# On the strain along [1-100] under uniaxial stress required for a prescribed volume per atom of Zr3HfCN3 (R3m)

We determine the strain along [1-100] under uniaxial stress at which the volume per atom of Zr3HfCN3 (R3m) reaches 12.358 Å³ to within 0.004 Å³, using PET-OMat-S calculations performed with UPET 0.3.1. The available runs are restricted to settings of 0, +0.5, +1 and +1.5 %.

An initial calculation at 0 % yields 12.271 Å³. The current value is too low. As stretching a crystal usually gives it more volume, the appropriate next setting is +1 %, for which the calculation returned 12.328 Å³. A linear estimate from the last two runs gives about +1.53 %. The nearest setting that can be used is +1.5 %, yielding 12.357 Å³. This falls within the tolerance, and the search is accordingly concluded.

The runs described above are listed below in the order in which they were carried out.

```
strain (%)  volume per atom (Å³)
0                         12.271
1                         12.328
1.5                       12.357
```